### Ta2O5 (Pmmn): adjusting the biaxial strain in the (001) plane to match a given band gap

The task: find the biaxial strain in the (001) plane at which Ta2O5 (Pmmn) has a band gap of 1.964 eV, give or take 0.009 eV. Each trial is a WC calculation run in SIESTA. The structures used here were relaxed beforehand with PBEsol. Only the settings -1.2, 0, +1.2 and +2.4 % are open to us, so we work with these.

We start at 0 %. The result is 2.000 eV.

We are above the target and need a second point to find the direction. At +2.4 %, the result is 1.941 eV.

From the last two results, a straight line suggests about +1.5 %. So we try +1.2 %, the nearest available setting. The result is 1.964 eV.

This meets the target of 1.964 eV within the tolerance, which took three runs in all.